Which of 9 crystals of space group P-4m2 that contain tin has an elastic constant C44 of 57 GPa, within 2 GPa? Candidates are calculated one after another with PBE, run in VASP 6.6.1.

The candidates and their mean nearest-neighbour distance, taken from earlier calculations:

| candidate | mean nearest-neighbour distance (Å) |
|---|---|
| Zn3Sn2PbP6 | 2.4437 |
| MgSnN2 | 2.0993 |
| SnC3 | 1.8106 |
| NbGe2Sn | 2.5932 |
| Ge2SnPb | 2.7261 |
| SiGe2Sn | 2.5146 |
| Ge3Sn | 2.5660 |
| GeSn3 | 2.7589 |
| Si7Sn | 2.4082 |

Among crystals of space group P-4m2 that contain tin, a larger mean nearest-neighbour distance has mostly gone with a lower elastic constant C44 in earlier results. The choice is guided by this.

For GeSn3, taken first, the elastic constant C44 is 28 GPa.

Below target, so the next candidate has a smaller mean nearest-neighbour distance: SiGe2Sn at 2.5146 Å, giving 47 GPa.

A straight line through the last two points meets the target at a mean nearest-neighbour distance of about 2.3860 Å. Si7Sn is taken as nearest, at 2.4082 Å, and gives 64 GPa.

The last two results, joined by a straight line, point to a mean nearest-neighbour distance of about 2.4520 Å. Nearest among those left is Zn3Sn2PbP6 (2.4437 Å), which gives 47 GPa.

Between 2.4082 Å and 2.4437 Å is where the mean nearest-neighbour distance of the wanted crystal is expected to lie, according to the results obtained and the rule followed. No untried candidate is found there, so the search is ended without a match. Of the crystals computed, Si7Sn came closest, at 64 GPa. In total, four runs were made.